For Zr2HfTiSi4 (Pmm2), the task is to find the pressure at which the lattice parameter c comes to 4.3001 Å, give or take 0.0200 Å. The runs were done with PBEsol in VASP 6.6.1. Since the calculations can only be done at 0, 3, 6, 9 and 12 GPa, the question really comes down to which of these settings gets closest.

I started at 0 GPa, which gives 4.7111 Å. The current result is too high, and pressure usually shortens the lattice parameters. Putting those two together, the next setting to try was 6 GPa. It gave 4.5680 Å. That step went the right way but not far enough, so the next run is at 9 GPa, further on. It gives 4.3480 Å. Still not there, although the change went the right way. The next setting is 12 GPa, further on, and it gives 4.2933 Å. This is close enough to the target of 4.3001 Å, and the search ends after four runs.